## Finding the wanted effective electron mass among crystals that contain hydrogen

Among 14 crystals that contain hydrogen, I look for one with an effective electron mass of 1.541 mₑ, within 0.100 mₑ, calculating one candidate at a time with LDA in CP2K 2026.2. I relaxed the crystal structures beforehand with HSE06+D3, a different method from the one behind these values.

The minimum direct gap of each candidate is known from earlier calculations and appears in the table below.

```
candidate          minimum direct gap (eV)
H2C9S2I2N2 (P-1)                       1.5
PbH9C3Cl (P2_1/m)                      4.1
HgH6C2 (P2_1/c)                        4.2
H2C4NO (P2_1/c)                        3.2
H3SeC4 (P2_1/c)                        2.5
PH2C8SF3 (P-1)                         1.8
SnH9C3Cl (P2_1/m)                      4.9
H27C17S (P-1)                          2.6
TeH27C17 (P-1)                         2.1
H4SeCN2 (Pmc2_1)                       2.9
HgH4C3NCl2 (P-1)                       2.8
H15C14SO (P-1)                         0.9
H2C5S2N2 (P2_1/c)                      1.8
H7C11N (P2_1/c)                        2.2
```

Among crystals that contain hydrogen, a larger minimum direct gap mostly goes with a smaller effective electron mass, according to earlier results. That guides which candidate I try.

First comes H2C9S2I2N2. Its effective electron mass is 2.142 mₑ. Since the result lies above the target, I pick TeH27C17, whose minimum direct gap is larger at 2.1 eV. It gives 1.566 mₑ. It falls within the tolerance, so this crystal is the one, found after two runs.